**Search over biaxial strain in the (0001) plane for a set band gap of NaInSe2 (R-3m)**

Goal for NaInSe2 (R-3m): find the biaxial strain in the (0001) plane that gives a band gap of 0.82 eV, to within 0.01 eV. Runs are done in Quantum ESPRESSO 7.5 at the PBEsol level. Runs can be done only at -3.6, -2.4, -1.2 and 0 %.

Starting at 0 %, the calculation gives 1.01 eV. Too high on the first run, which already used an extreme setting. The remaining choices all lie on one side. Trying -1.2 %: 0.96 eV. On a linear estimate the target lies at about -4.6 %. The closest setting that can be run is -3.6 %: 0.82 eV. Target reached, and the search ends after three runs.